### Looking through crystals that contain lead for a wanted band gap

Which of 11 crystals that contain lead has a band gap of 0.91 eV, within 0.08 eV? The band gap is calculated with r2SCAN in GPAW, one candidate at a time. Earlier calculations already give the formation energy of every candidate. Listed below.

```
candidate,structure,formation energy (eV/atom)
CdPb3Te4,Imma,-0.46
Cs3Sn2PbI9,P-3m1,-1.25
Cs4CdPb3Br12,Im-3m,-1.60
SrZr2PbO6,Cmmm,-3.14
LuNbPb2O6,P4/mmm,-2.38
TaAlPb2O6,Pmm2,-2.40
Al2SnPbO6,P4/mmm,-2.00
AuPb2,I4/mcm,-0.10
ZnBePb2As4,P1,-0.11
MgPb2Se2S,P3m1,-0.91
BaPbPBr,Pmm2,-0.97
```

Guide for the search: among crystals that contain lead, the formation energy and the band gap have mostly moved in opposite directions in earlier results, a higher formation energy going with a smaller band gap.

For Al2SnPbO6, taken first, the calculated band gap is 0.00 eV. The value is too low, so the next pick has a lower formation energy. SrZr2PbO6, with −3.14 eV/atom, gives 3.52 eV. Linear estimate from the last two results: target near a formation energy of −2.29 eV/atom. Closest remaining candidate is LuNbPb2O6 (−2.38 eV/atom). Result: 0.90 eV. Match found: this is the crystal that was looked for. Search closed.